The task is to locate the pressure for which the Grüneisen parameter of ZnTe (zinc blende) equals 0.79, with a tolerance of 0.01. All runs use PBEsol in VASP. Because the runs were restricted to 0, 0.5, 1, 1.5 and 2 GPa, intermediate settings are not considered here.

The first run, at 0 GPa, gives 0.84.

Because the opening run at the extreme end of the range already produced a value above the target, the search could move in one direction only. At 1 GPa the result was 0.79. This lies within the tolerance, and the search ends.